# A target elastic constant C11 among crystals of space group P3m1

The search looks among 12 crystals of space group P3m1 for one with an elastic constant C11 of 133.76 GPa, within 10.00 GPa. Each candidate is calculated in turn with r2SCAN in the unnamed code.

The mean nearest-neighbour distance of every candidate is known from earlier calculations. It is listed in the following table.

| candidate | mean nearest-neighbour distance (Å) |
|---|---|
| Al2InAs2P | 2.4394 |
| TaVN | 2.0644 |
| MgBe3O4 | 1.6529 |
| Ta2NbVC2 | 2.1429 |
| Mg2Zn2SeS3 | 2.3963 |
| GeSnPb4 | 2.8481 |
| Zn2CdHgS4 | 2.4043 |
| ZrZnN2 | 2.0354 |
| Al2GaBiAs2 | 2.5034 |
| GaBSb2 | 2.4064 |
| In6SbAs5 | 2.6568 |
| Si3Ge | 2.3706 |

In crystals of space group P3m1, the mean nearest-neighbour distance and the elastic constant C11 mostly move in opposite directions, as earlier results show. Those with a larger mean nearest-neighbour distance thus tend to have a lower elastic constant C11. This guided the search.

The first calculation, for GeSnPb4, gives 55.28 GPa. The result is too low. The next crystal, In6SbAs5, has a smaller mean nearest-neighbour distance of 2.6568 Å. It yields 94.12 GPa. By a linear estimate, the target lies at a mean nearest-neighbour distance of about 2.4616 Å. The nearest candidate left is Al2InAs2P (2.4394 Å). It gives 135.06 GPa. The crystal meets the condition. The search took three runs.